Choice of a crystal with a prescribed Debye temperature from crystals of space group P6_3/mmc

Which of 11 crystals of space group P6_3/mmc comes to a Debye temperature of 371.2 K, within 20.0 K? Calculations with SevenNet-0 in SevenNet 0.13.0, made one candidate at a time, answer this. I list below the volume per atom of the candidates, as known from earlier calculations.

```
candidate  volume per atom (Å³)
Mg4ScAlO7                11.623
Ti3Al3C5                 10.833
TiMo2N                   13.136
Cu2AuSn3                 20.652
ScTlS2                   23.446
TaB2                      9.866
NaFeSn                   20.165
Zn3Al                    15.680
Ca3BPO3                  16.742
BaTiTe3                  32.084
InTlS2                   24.787
```

For crystals of space group P6_3/mmc, earlier results indicate that the Debye temperature is mostly lower where the volume per atom is larger. I chose the candidates accordingly.

A first calculation for BaTiTe3 gave 80.1 K. To bring the value up, I chose ScTlS2, whose volume per atom is smaller at 23.446 Å³. Its result was 205.1 K. From the last two results, a linear estimate pointed to a volume per atom of about 11.968 Å³. Among the remaining candidates, Mg4ScAlO7 was closest, with 11.623 Å³, and its result was 630.7 K. I estimated the required volume per atom at about 18.832 Å³ with a straight line through the last two points. NaFeSn, at 20.165 Å³, was the closest match left and gave 232.0 K. A straight line through the last two results put the target at a volume per atom of about 17.183 Å³. Of the remaining candidates, Ca3BPO3 came nearest (16.742 Å³) and gave 479.1 K. The search ended without a match. From the results so far and the rule that guided the search, the wanted crystal should have a volume per atom between 16.742 Å³ and 20.165 Å³, yet none of the untried candidates falls in that range. The closest result was that of Ca3BPO3, at 479.1 K.